Suppose we need a crystal with a density of 6.2 g/cm³, within 0.2 g/cm³, and we have 10 crystals of space group R3m to choose from. The density is calculated with LDA in SIESTA, one candidate at a time. For each candidate the mean atomic mass is known in advance, as the following table shows.

```
candidate   mean atomic mass (u)
Ga5As4P                     67.9
MgPbSe2                     97.4
GaAuO2                      74.7
GaSb3Te5S                  110.5
PbAs2Te2S2                  96.6
Mg2SnPb2S5                  74.2
Sb2TeS2                     87.0
Zn2TeS                      72.6
V6Bi3Sb                    105.4
ZrSiC2                      35.8
```

A helpful pattern comes from earlier results for crystals of space group R3m: when the mean atomic mass is higher, the density is mostly higher too. We use this to decide where to look.

A first calculation for GaAuO2 gives 9.6 g/cm³. To bring the value down toward the target, we pick a crystal with a lower mean atomic mass, namely ZrSiC2 with 35.8 u. It yields 4.6 g/cm³. This is too low, so we next try a crystal with a higher mean atomic mass: Ga5As4P, whose mean atomic mass is 67.9 u. It gives 5.1 g/cm³. Since the result is too low, the next candidate should have a higher mean atomic mass. Mg2SnPb2S5, at 74.2 u, gives 5.6 g/cm³. At this point the search has come to an end without a match. Judging from the results so far and the rule that guided the search, the crystal we are looking for should have a mean atomic mass between 74.2 u and 74.7 u. However, none of the candidates we have not yet tried falls in that range, so there is nothing left to test. The closest result we obtained was that of Mg2SnPb2S5, at 5.6 g/cm³, after four runs in total.